We sought, among 13 crystals that contain oxygen, a crystal with an elastic constant C11 of 150 GPa, within 8 GPa. The elastic constant C11 was calculated for one candidate at a time with BEEF-vdW in VASP.

The table below gives the mean nearest-neighbour distance of each candidate, taken from earlier calculations.

| candidate | structure | mean nearest-neighbour distance (Å) |
|---|---|---|
| Sb2SeO2 | I4/mmm | 2.4717 |
| Y3AlO | Pm-3m | 2.5644 |
| Ca2NbAlO6 | Fm-3m | 2.0747 |
| YGaO3 | cubic perovskite | 2.0808 |
| CaBiAsO6 | P312 | 1.9765 |
| Ca3GeO | Pm-3m | 2.5781 |
| Y3InO | Pm-3m | 2.5984 |
| LuGaO3 | cubic perovskite | 2.0750 |
| Sr2NbAlO6 | Fm-3m | 2.1110 |
| Sr2SiO4 | I4/mmm | 2.0522 |
| Ca6SiGeO2 | P4/mmm | 2.5683 |
| Y3ScO | Pm-3m | 2.6419 |
| BaBiAsO6 | P312 | 2.0139 |

Among crystals that contain oxygen, a larger mean nearest-neighbour distance has in earlier results mostly gone with a lower elastic constant C11. The selection of candidates was guided accordingly. For LuGaO3, taken first, the result is 329 GPa. Since the result is too high, a candidate with a larger mean nearest-neighbour distance was selected, namely Y3ScO (2.6419 Å), which gives 77 GPa. The last two results, connected by a straight line, point to a mean nearest-neighbour distance of around 2.4777 Å. Of those remaining, Sb2SeO2 lies nearest at 2.4717 Å and yields 153 GPa. This is the crystal sought, identified after three runs.